Among 9 crystals of space group P6_3/mmc, a crystal with a volume per atom of 13.9 Å³, within 0.7 Å³, is sought. Each volume per atom comes from a PBEsol calculation in Quantum ESPRESSO 7.5, done one candidate after another. Known values of mean atomic mass for all candidates are as follows.

| candidate | mean atomic mass (u) |
|---|---|
| ZrNi2Sn | 82 |
| Ti3Sn | 66 |
| PtRu2 | 132 |
| CsTiBr3 | 84 |
| ZrNi2Sb | 83 |
| Ba3ZrRu2O9 | 57 |
| K2InAs | 67 |
| NiPdSi | 64 |
| GaGeN2 | 43 |

For crystals of space group P6_3/mmc, earlier results indicate that the volume per atom is mostly larger where the mean atomic mass is higher, which informs the choice of candidate. Ti3Sn is the first candidate. Its volume per atom is 17.3 Å³. Ba3ZrRu2O9 follows, as its mean atomic mass of 57 u is lower and the last result was too high. The result is 13.6 Å³. This matches the target of 13.9 Å³ within the tolerance, and after two runs the crystal sought has been found.